**The effective hole mass of crystals that contain scandium and a search for a target value**

Here we search 16 crystals that contain scandium for an effective hole mass of 0.33 mₑ. The tolerance is 0.05 mₑ. We calculate one candidate after the other with r2SCAN in VASP 6.6.1. Before these calculations, the structures had been relaxed with PBEsol.

From earlier calculations, each candidate has a known band gap. The table collects them.

```
candidate           band gap (eV)
Y4Sc2GaInN8 (Cm)            1.203
Sc2Al2InN5 (R3m)            1.678
YSc2Al2N5 (R-3m)            0.831
Sc3Ga2InN6 (P2/m)           1.682
ScBiO3 (R3m)                3.288
GdScO3 (P3m1)               3.947
ScAl2InSb4 (Pmm2)           0.960
YSc2InN4 (I-4m2)            1.162
LaSc3O6 (P3m1)              3.737
Mg3ScGaO6 (R3m)             3.298
ScN (P6_3/mmc)              0.770
LaScO3 (Pnma)               4.567
LuScTaNbO8 (P2)             4.162
ScInN2 (R3m)                1.661
Sc2AlGaInN5 (Imm2)          1.901
YScIn2N4 (R-3m)             1.532
```

Earlier results give us a rule of thumb for crystals that contain scandium. When the band gap is larger, the effective hole mass is mostly larger too. This guides which candidate we try.

First up is Sc2AlGaInN5, with an effective hole mass of 0.48 mₑ.

The result is too high. We move to a smaller band gap and take YScIn2N4 (1.532 eV). It gives 0.44 mₑ.

We are above the target. So we look for a smaller band gap. YSc2InN4, at 1.162 eV, gives 0.43 mₑ.

This is too high, so we go to a crystal with a smaller band gap. That is ScAl2InSb4, with 0.960 eV. Its result is 0.32 mₑ.

That is close enough to 0.33 mₑ. This crystal is the one we wanted.